The question considered here is the biaxial strain in the (001) plane at which Sb2As2Te5Se (Pm) attains a density of 6.52 g/cm³, with a tolerance of 0.01 g/cm³. Calculations with SevenNet-0+D3(BJ), carried out in SevenNet, are used to answer it. Calculations are available only at -1, -0.5, 0, +0.5 and +1 %.

Initially, a run is made at 0 %. It returns 6.47 g/cm³.

Because stretching a crystal usually lowers its density, a value that is too low points to -1 % as the next setting. This run gives 6.52 g/cm³. The result meets the target of 6.52 g/cm³ within the tolerance, so the search stops after two runs.